Search of crystals that contain zinc for a set value of formation energy

Which of 13 crystals that contain zinc has a formation energy of −2.635 eV/atom, within 0.100 eV/atom? To answer this, the formation energy is calculated for one candidate at a time with r2SCAN in the unnamed plane-wave code.

For each candidate, the volume per atom is already known from previous calculations and is tabulated below.

<table>
<tr><th>candidate</th><th>structure</th><th>volume per atom (Å³)</th></tr>
<tr><td>Mg3Zn2O5</td><td>Immm</td><td>9.47</td></tr>
<tr><td>ZnSnS2</td><td>P-4m2</td><td>25.61</td></tr>
<tr><td>ZnAg6Si</td><td>Pmm2</td><td>16.59</td></tr>
<tr><td>NaScZn4N4</td><td>P2/m</td><td>11.36</td></tr>
<tr><td>MgZnSn</td><td>half-Heusler</td><td>21.60</td></tr>
<tr><td>Mg5ZnSe6</td><td>P4/mmm</td><td>20.21</td></tr>
<tr><td>ZnSnSbAs</td><td>R3m</td><td>28.30</td></tr>
<tr><td>Mg3ZnO4</td><td>Cmmm</td><td>9.40</td></tr>
<tr><td>Mg2ZnCd2HgTe6</td><td>C2</td><td>33.59</td></tr>
<tr><td>Zn5Te2Se2S</td><td>R3m</td><td>24.36</td></tr>
<tr><td>MgZn7O8</td><td>P3m1</td><td>11.81</td></tr>
<tr><td>ScZn3InO6</td><td>R3m</td><td>12.39</td></tr>
<tr><td>MgZn3Sb2S</td><td>P4/mmm</td><td>23.97</td></tr>
</table>

For crystals that contain zinc, previous results indicate that the volume per atom and the formation energy tend to rise together, a larger volume per atom mostly accompanying a higher formation energy. The next candidate is chosen with this in mind.

1. For Zn5Te2Se2S, the first candidate, the formation energy comes out at −0.715 eV/atom.
2. This is too high, so the next candidate has a smaller volume per atom: Mg3ZnO4, with 9.40 Å³. It gives −2.614 eV/atom.

This is the crystal sought, as its value is close enough to −2.635 eV/atom.